Runs with r2SCAN in the unnamed plane-wave code determine at which strain along [001] under uniaxial stress the density of W5Mo2C7 (Cm) equals 13.453 g/cm³, within 0.010 g/cm³. The search is limited to the settings 0, +1.2, +2.4 and +3.6 %.

The first run, at +3.6 %, gives 13.354 g/cm³.

The value so far is too low. Since stretching a crystal usually lowers its density, the search moves to +1.2 %, which gives 13.542 g/cm³.

A straight line through the two latest results meets the target near +2.3 %, so the next run uses +2.4 % and returns 13.449 g/cm³.

The target of 13.453 g/cm³ is met within the tolerance, so no further run is needed.

The table below lists all runs described above in the order in which they were made.

| strain (%) | density (g/cm³) |
|---|---|
| 3.6 | 13.354 |
| 1.2 | 13.542 |
| 2.4 | 13.449 |